## Selection of crystals that contain iron by maximum zone-centre phonon frequency without LO shift

To find which of 12 crystals that contain iron came to a maximum zone-centre phonon frequency without LO shift of 257.19 cm⁻¹, within 7.00 cm⁻¹, candidates were calculated singly in GPAW with PBEsol. Earlier calculations had given the mean nearest-neighbour distance for each candidate, listed in the table below.

| candidate | structure | mean nearest-neighbour distance (Å) |
|---|---|---|
| LiFePt2 | P4/mmm | 2.616 |
| InFe3 | Cu3Au type | 2.657 |
| FePd | CsCl type | 2.603 |
| Mg3FeF8 | Cmmm | 1.993 |
| GaFe3 | Cu3Au type | 2.558 |
| FeSiAs | half-Heusler | 2.384 |
| FeS2 | Pa-3 | 2.198 |
| VFeBi | half-Heusler | 2.540 |
| Fe3Pt | P4/mmm | 2.493 |
| SrFe2As2 | I4/mmm | 2.483 |
| AlFe3 | Cu3Au type | 2.555 |
| Fe3Sb | Cu3Au type | 2.664 |

Among crystals that contain iron, a larger mean nearest-neighbour distance had mostly gone with a lower maximum zone-centre phonon frequency without LO shift in earlier results. The choice was guided by this. The first candidate was AlFe3, whose maximum zone-centre phonon frequency without LO shift came out as 369.78 cm⁻¹. A candidate with a larger mean nearest-neighbour distance was needed because the result was too high. Fe3Sb, with 2.664 Å, gave 255.24 cm⁻¹. With this result the crystal sought was found, and no further candidates were calculated.